Selecting among crystals that contain aluminium by refractive index

Using PBE+D3(BJ) in VASP, we calculate the refractive index of 13 crystals that contain aluminium one by one until we find a value within 0.03 of 2.41.

Previous calculations provide the minimum direct gap for every candidate:

```
candidate,structure,minimum direct gap (eV)
Al2SeS,P6_3mc,2.4
AlHO2,Pmn2_1,6.0
NbAlBr2N2,Pm,2.0
AlB2PN2,Cm,1.9
AlCl3,C2/m,5.2
AlGaCl6,C2,3.8
Al2Se2BrCl,Pmm2,1.5
ScAlO3,P3m1,3.6
AlBiO3,R3m,2.9
AlBiO3,R3c,3.0
Al2SeS,R3m,2.4
AlBiO3,P4mm,2.5
AlOF,Pmmn,5.6
```

We rely on a trend seen earlier for crystals that contain aluminium: where the minimum direct gap is larger, the refractive index is mostly lower. This helps decide which candidate comes next. Run 1: AlGaCl6, giving 1.82. To bring the value up toward the target, we try a smaller minimum direct gap. AlB2PN2, at 1.9 eV, gives 2.43. That meets the requirement, and this crystal is the one the search was after. The search took two runs.